Goal: find the biaxial strain in the (0001) plane at which the density of SiC (P6_3mc) reaches 2.96 g/cm³, within 0.01 g/cm³. Calculated with r2SCAN in GPAW. Settings are limited to 0, +1.5, +3 and +4.5 %. Other values cannot be run.

At +3 % the value is 3.03 g/cm³.

The result is too high. From physics, stretching a crystal usually lowers its density. So the search goes to +4.5 %. It gives 2.95 g/cm³. Close enough to 2.96 g/cm³. Search done after two runs.